Setting the density of Au5Sn (R32) by varying the biaxial strain in the (0001) plane

The task is to find the biaxial strain in the (0001) plane at which Au5Sn (R32) has a density of 16.763 g/cm³, to within 0.040 g/cm³. Each run uses PBEsol in the unnamed code. Runs can only be done at -3, -1.5, 0, +1.5 and +3 %. Nothing in between is available.

Starting at -1.5 %, the calculation returns 17.326 g/cm³. We know that stretching a crystal usually lowers its density. With the value so far too high, the next setting to try is 0 %. It gives 17.086 g/cm³. From a linear estimate through the last two points, the target lies near +2.0 %. The closest available setting, +1.5 %, yields 16.872 g/cm³. The value moved toward the target without reaching it. Going further, to +3 %, gives 16.691 g/cm³. The target lies between the results for +1.5 % and +3 %, two neighbouring settings, but neither result is within the tolerance. The closest is +3 %, with 16.691 g/cm³. A straight line between the two results reaches 16.763 g/cm³ at about +2.4 %.